To find the pressure giving Ni2Cu3Pd4Sn3 (P3m1) a lattice parameter a of 4.3518 Å (tolerance 0.0030 Å), a series of r2SCAN calculations was run in VASP. Permitted settings for the runs: 0, 2, 4 and 6 GPa.

The search starts at 0 GPa, with a result of 4.3686 Å. The current result is too high. Since pressure usually shortens the lattice parameters, the next run uses 4 GPa, on the side this indicates. It gives 4.3339 Å. A straight line through the last two runs reaches the target at about 1.9 GPa. The nearest available setting is 2 GPa, which gives 4.3505 Å. The deviation from the target is within the tolerance, which ends the search.